Task: find which of 11 crystals of space group P3m1 has a minimum optical phonon frequency of 48.7 cm⁻¹, within 6.0 cm⁻¹. The minimum optical phonon frequency is calculated for one candidate at a time, with AM05 in SIESTA 5.4.2.

Earlier calculations give the mean nearest-neighbour distance of each candidate:

\begin{tabular}{lr}
\hline
candidate & mean nearest-neighbour distance (Å) \\
\hline
ZnCdO2 & 2.0221 \\
ZnSiN2 & 1.7830 \\
Zn6Se5S & 2.4122 \\
Zn2HgS3 & 2.3772 \\
Cd2TeSe & 2.6808 \\
WMoN2 & 1.9842 \\
CdZnS2 & 2.3930 \\
ScBN2 & 1.6933 \\
Pb2TeSe & 3.0253 \\
MgSiAs2 & 2.3958 \\
GaBN2 & 1.6587 \\
\hline
\end{tabular}

The choice follows a trend seen in earlier results. For crystals of space group P3m1, those with a larger mean nearest-neighbour distance mostly have a lower minimum optical phonon frequency. First candidate: Cd2TeSe. Its minimum optical phonon frequency is 31.3 cm⁻¹. The result is below target. We move to a smaller mean nearest-neighbour distance and pick MgSiAs2 (2.3958 Å). Result: 50.9 cm⁻¹. That matches the target of 48.7 cm⁻¹. This is the crystal sought.